**Locating a target density of states near the Fermi level among films that contain boron**

A density of states near the Fermi level of 0.66 states/eV per atom, within 0.02 states/eV per atom, is sought among 17 films that contain boron, calculating the candidates one by one with PBEsol in Quantum ESPRESSO. The mean nearest-neighbour distance of each candidate, known from earlier calculations, is listed below.

| candidate | crystal structure | film | mean nearest-neighbour distance (Å) |
|---|---|---|---|
| Co2W2BP(010) | Pmn2_1 | 11.7 Å | 2.212 |
| TaNbB2(010) | Amm2 | 6.5 Å | 2.063 |
| Fe2B(101) | I4/mcm | 6.4 Å | 2.049 |
| ScB2(11-20) | – | 11 Å, Sc at the surface | 1.978 |
| MoB2(11-20) | P6/mmm | 6.0 Å | 1.926 |
| Ta2B(001) | Pbcn | 5.6 Å | 2.219 |
| Mg2MnB6(001) | C2/m | 18.4 Å | 1.915 |
| FeCoB(110) | Fmmm | 3.5 Å | 1.957 |
| Co2B(101) | I4/mcm | 7.9 Å | 2.050 |
| ZrBeB(11-20) | P-6m2 | 5.1 Å | 2.060 |
| Nb3B2(100) | P4/mbm | 6.2 Å | 2.125 |
| Zr6BCN2(0001) | – | 10 Å, B at the surface | 2.226 |
| Fe3NiB2(110) | Fmm2 | 7.2 Å | 2.029 |
| SrHfB2C2(11-20) | P-3m1 | 7.4 Å | 1.963 |
| Ni2B(101) | I4/mcm | 4.8 Å | 2.031 |
| Mn2AlB2(100) | Cmmm | 7.2 Å | 1.997 |
| FeCoB2(010) | Pmc2_1 | 11.7 Å | 1.925 |

Since earlier results for films that contain boron mostly pair a larger mean nearest-neighbour distance with a higher density of states near the Fermi level, the search is steered accordingly.

1. The search starts with ScB2(11-20), which gives 0.38 states/eV per atom.
2. The result is too low, which points to a larger mean nearest-neighbour distance. The next candidate is therefore Nb3B2(100), with a mean nearest-neighbour distance of 2.125 Å, and it gives 0.84 states/eV per atom.
3. A linear estimate from the last two results places the target near a mean nearest-neighbour distance of 2.067 Å. The closest remaining candidate is TaNbB2(010) (2.063 Å), which gives 0.66 states/eV per atom.

With this value inside the tolerance, the search is complete after three runs.